At what biaxial strain in the (0001) plane does the volume per atom of Ti2O (CdI2 type) reach 12.117 Å³ within 0.030 Å³? Runs with GFN1-xTB in tblite settle this. Calculations are available only at -4.5, -3, -1.5 and 0 %, so the answer must be chosen from these settings.

Starting at -1.5 % gives 12.316 Å³. The value so far is too high. Since stretching a crystal usually gives it more volume, the next run uses -4.5 %, which gives 11.910 Å³. A straight line through the two latest results gives about -3.0 % for the target. The nearest available setting, -3 %, yields 12.111 Å³. This meets the target: at -3 %, the value is 12.111 Å³, found after three runs.